This memo records a search for the biaxial strain in the (001) plane at which Al2PbS4 (Cccm) reaches a density of 3.83 g/cm³, give or take 0.01 g/cm³. All runs use PET-OMat-S in UPET. The settings open to me are -2, -1, 0, +1 and +2 %. Nothing in between can be run.

A first calculation at 0 % yields 3.88 g/cm³.

Status: the value is too high. From physics, stretching a crystal usually lowers its density. I therefore ran +1 % next, which returned 3.83 g/cm³. That is within tolerance, so I stopped there.